The search is for a crystal among 13 crystals that contain hydrogen whose band gap is 3.7 eV within 0.3 eV. Calculations with LAK in VASP 6.6.1 are done for one candidate at a time. Structural relaxation was done separately with r2SCAN, and the relaxed structures were used as input.

For each candidate, the mean atomic mass is already available:

```
candidate           mean atomic mass (u)
BaSrH3Se6N (P-62c)                 59.65
CaMgHN (C2)                        19.85
NaHSO4 (P2_1/c)                    17.15
SnH5CI3N2 (Amm2)                   45.37
NaSb3H2O9 (P-1)                    35.62
K2Na2H4SeS3 (Cm)                   25.28
Sr2HgH6 (I4/mmm)                   42.43
Ca2HgH6 (I4/mmm)                   31.87
NaP3H2O9 (P-1)                     17.46
SrGa2H2 (P-3m1)                    45.82
CaMgHN (I-4m2)                     19.85
BaGeH2O4 (I-42d)                   34.50
CaMgHN (I4_1md)                    19.85
```

Earlier results for crystals that contain hydrogen indicate that those with a higher mean atomic mass mostly have a smaller band gap, and the choice was guided by this.

Starting with Ca2HgH6, a value of 0.0 eV is found. The value is too low. A candidate with a lower mean atomic mass, NaHSO4 at 17.15 u, was calculated next and yields 6.3 eV. A straight line through the last two results puts the target at a mean atomic mass of about 23.22 u. Of the remaining candidates, K2Na2H4SeS3 comes nearest (25.28 u), and it gives 3.6 eV. This crystal meets the tolerance and is the one that was looked for.